Which of 10 crystals of space group Cm has a formation energy of -2.275 eV/atom, within 0.080 eV/atom? We compute the formation energy one candidate at a time with SevenNet-0+D3(BJ) in SevenNet. The mean nearest-neighbour distance of each candidate is known from earlier calculations and listed below.

| candidate | mean nearest-neighbour distance (Å) |
|---|---|
| HfTiO4 | 1.9132 |
| ScGa2InO6 | 1.9416 |
| ZrTi3S4O4 | 2.0347 |
| CdH2O2 | 1.2428 |
| Hf4SN4O | 2.0388 |
| Mn2Cd2Te3Se | 2.6353 |
| WMoTe4 | 2.7159 |
| In3Se2S | 2.5944 |
| W2Mo2Se3S5 | 2.4348 |
| Al2In4AsPN4 | 2.0886 |

For crystals of space group Cm, earlier results mostly pair a larger mean nearest-neighbour distance with a higher formation energy, and this guides the search. The search begins with Mn2Cd2Te3Se, at -0.272 eV/atom. Too high. Next is HfTiO4, with the smaller mean nearest-neighbour distance of 1.9132 Å, giving -3.313 eV/atom. From a straight line through the last two points, the mean nearest-neighbour distance should be near 2.1597 Å. We choose Al2In4AsPN4, with 2.0886 Å, and obtain -0.186 eV/atom. The last two results, joined by a straight line, suggest a mean nearest-neighbour distance of roughly 1.9714 Å. The remaining candidate nearest to it, ScGa2InO6 at 1.9416 Å, yields -2.221 eV/atom. This lies close enough to the target of -2.275 eV/atom, which makes this crystal the answer.